**Finding the share of Ge replaced by C that gives Si4Ge3Sn (P3m1) a chosen mean nearest-neighbour distance**

For Si4Ge3Sn (P3m1), a mean nearest-neighbour distance of 2.414 Å is targeted, with a tolerance of 0.020 Å. The share of Ge replaced by C is varied, and each setting is calculated with r2SCAN in the unnamed code. The calculations are available only at the following settings: 0, 33.3, 50, 83.3 and 100 %.

A first calculation is made at 100 %. It yields 1.955 Å. The first run was made at an extreme setting. Its result was too low. This left only the settings on one side as candidates. The next choice was 83.3 %, which gave 2.023 Å. The target has not yet been reached in this direction. Continuing to 50 % gives 2.189 Å. Following a straight line through the two latest results, the target should lie near 5 %. The run is made at 0 % and yields 2.416 Å. The target was 2.414 Å, and this result lies within the tolerance. The search therefore ends.

The table that follows records each run in the sequence in which it was performed.

| share replaced (%) | mean nearest-neighbour distance (Å) |
|---|---|
| 100 | 1.955 |
| 83.3 | 2.023 |
| 50 | 2.189 |
| 0 | 2.416 |